We search among 11 crystals of space group Pmn2_1 that contain fluorine for one whose minimum direct gap equals 4.371 eV to within 0.100 eV. Each candidate is calculated in turn, using rev-vdW-DF2 in VASP 6.6.1. Before the search begins, it helps to recall the volume per atom of each candidate, which earlier calculations have already provided. These values are given in the following table.

```
candidate,volume per atom (Å³)
Ge2AsF,20.62
MgPbF4,13.09
SiSnS2F2,20.48
Ge2NF,14.69
SiSnTe2F2,26.76
MgSnF4,12.81
Sn2PF,24.04
MgGeF4,11.85
SiPbS2F2,20.57
SiSnSe2F2,22.56
SrSiS2F2,20.25
```

Since earlier results for crystals of space group Pmn2_1 that contain fluorine show that a larger volume per atom mostly goes with a smaller minimum direct gap, the volume per atom of each candidate serves as a guide in choosing which one to try.

Taking SiSnS2F2 first, we obtain 1.744 eV. The result falls short of the target. We therefore choose MgGeF4, with its smaller volume per atom of 11.85 Å³, and the calculation gives 4.316 eV. For MgGeF4 we obtain 4.316 eV, close enough to 4.371 eV, so the search is complete after two runs.